Calculations with MACE-MPA-0, performed in MACE 0.3.16, were used to establish at which pressure the mean nearest-neighbour distance of ScS (rock salt) came to 2.574 Å within a tolerance of 0.003 Å. Only the settings 0, 2, 4 and 8 GPa were accessible to the calculations.

The first run, at 2 GPa, gave 2.587 Å.
The current value was too high, and because pressure usually brings the atoms closer together, the search turned to the side this implied. At 4 GPa the result was 2.572 Å.
This value satisfied the tolerance set for the target, and the search finished after two runs in total.